This page tracks a search: what share of Si replaced by Ge brings the Debye temperature of Mg2Si (antifluorite) to 508.28 K, to within 6.00 K? The calculations use LDA in SIESTA. Only 0, 25, 50, 75 and 100 % are available as settings for the runs.

We start at 100 % and get 460.65 K. We begin at the edge of the range and get a value that is too low. This leaves one direction open, so we continue with 50 % and obtain 512.43 K.

This lies within the tolerance, so the search stops here after two runs. Interpolating between the runs, exactly 508.28 K lies at about 54.0 %.